Using SIESTA with PBE+U, I searched for the strain along [111] under uniaxial stress at which the uniaxial stress of SrTiO3 (cubic perovskite) comes to 4.450 GPa, within 0.400 GPa. Calculations were possible at -1.6, -0.8, +0.8 and +1.6 %, and at no other settings.

Starting at -1.6 % gives -4.681 GPa. More stretching needs more tensile stress. Given that the value is too low, +0.8 % is the sensible next setting, and it gives 2.121 GPa. Drawing a straight line through the last two results puts the target near +1.62 %. I ran the nearest setting, +1.6 %, and got 4.265 GPa. That meets the target of 4.450 GPa within the tolerance. The search is finished.